Minimum optical phonon frequency among crystals of space group I-42m

We look among 9 crystals of space group I-42m for one with a minimum optical phonon frequency of 240.11 cm⁻¹, within 8.00 cm⁻¹. Each candidate is calculated separately with PBE in the unnamed plane-wave code. Before starting, it helps to collect what earlier calculations tell us about the bulk modulus of each candidate:

\begin{tabular}{lr}
\hline
candidate & bulk modulus (GPa) \\
\hline
Na3BiO4 & 39.80 \\
MgBe3O4 & 178.20 \\
CdAg2GeSe4 & 46.57 \\
NiPb3P4 & 52.52 \\
GaCd2CuS4 & 62.08 \\
CaBe3O4 & 145.61 \\
Be3HgO4 & 163.91 \\
Li2CdGeSe4 & 33.46 \\
Be3CoO4 & 186.46 \\
\hline
\end{tabular}

For crystals of space group I-42m, earlier results suggest a simple rule: a higher bulk modulus usually means a higher minimum optical phonon frequency. We let this rule steer the search.

The first calculation, for Li2CdGeSe4, gives 54.79 cm⁻¹. With the value too low, the next choice is CaBe3O4, which has a higher bulk modulus of 145.61 GPa and gives 240.65 cm⁻¹. So this is the crystal we were looking for.